For SiGeO4 (I4_1md), the uniaxial stress depends on strain along [001] under uniaxial stress. The aim is a value of 10.4 GPa, within 1.0 GPa. The calculations are done with PBEsol+D3(BJ) in GPAW. The settings at which a calculation may be performed are restricted to -2, -1, +1 and +2 %.

The first run is at +1 %. It gives 5.1 GPa.

So far the result was too low. It is known that more stretching needs more tensile stress. That pointed to +2 % as the next setting. The run gave 9.9 GPa. The target is 10.4 GPa, and this is within the tolerance. We stop here.